The biaxial strain in the (010) plane is sought at which WSb2O6 (Aea2) has a minimum direct gap of 1.154 eV within 0.040 eV. Each run is an LDA calculation in GPAW. Before these calculations, each structure was relaxed with PBEsol. Calculations are available only at 0, +1.5, +3 and +4.5 %.

The first run, at +1.5 %, gives 1.271 eV. This is too high, and one run does not show which way to go, so a second run follows at +3 %. It gives 1.585 eV.

Turning to the other side, a run at 0 % gives 1.089 eV. Between the neighbouring settings 0 % and +1.5 %, the results pass the target 1.154 eV without either coming within the tolerance. Setting 0 % comes closest, with 1.089 eV. By linear interpolation the target would be reached at about +0.5 %.